I search 12 crystals of three elements for a longitudinal speed of sound of 6.0 km/s, allowing 0.2 km/s. One candidate at a time, I compute the longitudinal speed of sound with revPBE in GPAW.

From earlier calculations, the candidates have the following volumes per atom.

| candidate | volume per atom (Å³) |
|---|---|
| Al2SbAs (P-4m2) | 27.2 |
| InAlSb2 (P-4m2) | 33.6 |
| GaAlN2 (P-4m2) | 11.6 |
| LiZnAs (half-Heusler) | 18.3 |
| YNiBi (half-Heusler) | 23.2 |
| GaAlP2 (P3m1) | 21.5 |
| LiZnP (half-Heusler) | 16.3 |
| GaBP2 (P3m1) | 16.6 |
| VAlFe2 (Heusler) | 11.9 |
| GaAlAs2 (P3m1) | 24.2 |
| Al2SbAs (P3m1) | 27.2 |
| YPtBi (half-Heusler) | 25.9 |

I choose using a trend from earlier results for crystals of three elements: where the volume per atom is larger, the longitudinal speed of sound is mostly lower.

First I calculate Al2SbAs (P3m1): 5.0 km/s. The value is too low, so the next candidate is YNiBi, with a smaller volume per atom of 23.2 Å³. It yields 4.0 km/s. The value for YNiBi moved the wrong way. The volume per atom is clearly not the only thing that counts, and I continue. Since that falls short, I pick LiZnP, with the smaller volume per atom of 16.3 Å³. Its result is 6.0 km/s. That matches the target of 6.0 km/s within the tolerance, so I stop here.